Identifying, among crystals of space group P4mm, a crystal with a specified longitudinal speed of sound

The aim here is to identify, among 13 crystals of space group P4mm, a crystal whose longitudinal speed of sound equals 5.948 km/s within 0.090 km/s. Candidates are calculated one after another with PET-OMat-S in UPET. The table below gives the mean atomic mass of every candidate, which is known in advance.

\begin{tabular}{lr}
\hline
candidate & mean atomic mass (u) \\
\hline
CoPtSi2 & 77.5 \\
Fe2Co3Ag3 & 76.5 \\
HfWMo2N2 & 97.0 \\
Al4CoRh2Ru & 59.2 \\
TaInCoRu & 113.9 \\
Nb2Cr2CN & 52.6 \\
CoNiCu2 & 61.2 \\
Al2CuPt & 78.1 \\
Cd2Fe3Ni3C2 & 59.2 \\
ZrHf2MoN4 & 75.0 \\
MnNi3Pt4 & 126.4 \\
WMoSi2Ge2 & 80.2 \\
Al3CuPtRh3 & 81.0 \\
\hline
\end{tabular}

Earlier results for crystals of space group P4mm show that those with a higher mean atomic mass mostly have a lower longitudinal speed of sound, and this guides the choice of candidates. The search begins with CoPtSi2, whose longitudinal speed of sound is calculated to be 5.328 km/s. Being too low, this value points to a crystal with a lower mean atomic mass. Al4CoRh2Ru, with 59.2 u, is calculated next and gives 6.613 km/s. Drawing a straight line through the two most recent results, the target corresponds to a mean atomic mass of approximately 68.7 u. The closest remaining candidate is ZrHf2MoN4, at 75.0 u, which gives 5.975 km/s. With this value, the crystal meets the target of 5.948 km/s and the search is complete after three runs.